### A target electron affinity among films with (010) faces

Which of 8 films with (010) faces has an electron affinity of 4.210 eV, within 0.100 eV? Candidates are calculated one at a time, using PBEsol+D3(BJ) in GPAW. The geometries are PBEsol-relaxed.

Known values of the band gap, from earlier calculations, are as follows:

| candidate | crystal structure | film | band gap (eV) |
|---|---|---|---|
| Li5BrCl4(010) | Immm | 5.1 Å | 5.40 |
| CaF2(010) | – | 7 Å, F at the surface | 6.65 |
| Ca2BrF3(010) | – | 7 Å, Br at the surface | 5.15 |
| GeTe2O6(010) | P2_1/c | 6.9 Å | 2.64 |
| Ca2ClF3(010) | – | 7 Å, Cl at the surface | 6.00 |
| CaH2(010) | Pnma | 7.1 Å | 2.96 |
| Al3InAs4(010) | Cm | 10.2 Å | 0.76 |
| MgCdSe2(010) | Pmn2_1 | 8.5 Å | 2.12 |

For films with (010) faces, band gap and electron affinity tend to move in opposite directions. Earlier results show a larger band gap mostly paired with a smaller electron affinity. This steers the choice.

The opening candidate, CaH2(010), yields 1.390 eV.

The value lies below the target. A candidate with a smaller band gap is needed. Al3InAs4(010), at 0.76 eV, gives 4.494 eV.

The result exceeds the target. So the search moves to a larger band gap, picking MgCdSe2(010) (2.12 eV). The result is 4.106 eV.

The search is complete, with three runs made in total. It did not find the wanted crystal. Its band gap should be between 0.76 eV and 2.12 eV, judging by the results and the search rule. The untried candidates all lie outside that range. MgCdSe2(010)'s result of 4.106 eV was the closest.